**Be2Ge (antifluorite): biaxial strain in the (110) plane required for a target density**

Calculations with PBEsol in VASP determine at which biaxial strain in the (110) plane the density of Be2Ge (antifluorite) reaches 3.84 g/cm³ within 0.01 g/cm³. The accessible settings are limited to 0, +0.75, +1.5 and +2.25 %.

At 0 %, the first run yields 3.97 g/cm³. Because stretching a crystal usually lowers its density, a value that is too high calls for +1.5 %. This gives 3.88 g/cm³.

From a straight line through the last two results, the target lies at about +2.17 %. We run at +2.25 %, the nearest setting available, and obtain 3.84 g/cm³. This is within tolerance of the target, and the search ends.